The biaxial strain in the (001) plane required for a chosen Fermi velocity in VWC2 (Pmm2)

At which biaxial strain in the (001) plane does the Fermi velocity of VWC2 (Pmm2) come to 3.10 ×10⁵ m/s, to within 0.02 ×10⁵ m/s? We answer this question with optB88-vdW calculations in CP2K. The search is restricted to the settings at which runs can be performed, namely -4.5, -3, -1.5 and 0 %.

At 0 %, the initial run gives 2.93 ×10⁵ m/s. The first run was placed at one end of the range of settings, and its result came out too low. Only settings on one side are left to try, so the search moves to -1.5 %, which gives 2.97 ×10⁵ m/s.

The change was in the right sense but too small. The next run is therefore made further on, at -3 %, and gives 3.10 ×10⁵ m/s. This value is close enough to 3.10 ×10⁵ m/s, and the search is complete after three runs.